The aim is to find the pressure at which ZnAu (CsCl type) has a lattice parameter a of 3.10 Å, to within 0.01 Å. Each trial setting is calculated with PET-MAD-S 1.6 using UPET 0.3.1. Runs are available at 0, 5, 10 and 15 GPa and at no other settings.

Starting at 0 GPa, we get a result of 3.15 Å.

The value obtained so far is too high. Since pressure usually shortens the lattice parameters, the next run uses 10 GPa, which gives 3.07 Å.

Fitting a straight line through the last two runs, we expect the target near 6.2 GPa. The closest setting available is 5 GPa, and there the result is 3.10 Å.

That is within the tolerance, and the search stops here, after three runs in total.

The following table gathers the runs described above, kept in the order in which they were done.

<table>
<tr><th>pressure (GPa)</th><th>a (Å)</th></tr>
<tr><td>0</td><td>3.15</td></tr>
<tr><td>10</td><td>3.07</td></tr>
<tr><td>5</td><td>3.10</td></tr>
</table>